# Search over biaxial strain in the (100) plane for a target density in Zr2TiPb3O9 (Amm2)

This section determines the biaxial strain in the (100) plane required for Zr2TiPb3O9 (Amm2) to reach a density of 8.13 g/cm³ within 0.02 g/cm³. All runs were performed in the unnamed code at the r2SCAN+rVV10 level. The runs are restricted to the settings -4.5, -3, -1.5 and 0 %.

Starting at -3 % gave 8.30 g/cm³. It is known that stretching a crystal usually lowers its density. Because the current value is too high, 0 % was chosen next, and it yielded 7.99 g/cm³. A linear estimate from the last two results places the target near -1.4 %. The closest available setting is -1.5 %, which gave 8.14 g/cm³. This is within the tolerance of the target, and the search was ended after three runs.